Using rVV10 in the unnamed code, we look for the pressure that brings the lattice parameter b of H5C9SClO (P-1) to 8.6606 Å, allowing a tolerance of 0.0100 Å. It should be kept in mind that the calculations were restricted to 0, 0.5, 1 and 2 GPa.

The first run, at 1 GPa, gives 8.5980 Å. The current value is too low, and the physics offers a clear guide here: pressure usually shortens the lattice parameters. Following this, the search turns to 0 GPa, where the value is 8.7432 Å. Fitting a straight line to the last two results gives an estimate of about 0.57 GPa. The nearest available choice is 0.5 GPa, where the calculation returns 8.6589 Å. The run at 0.5 GPa gives 8.6589 Å, which meets the target of 8.6606 Å. In total, three runs were needed.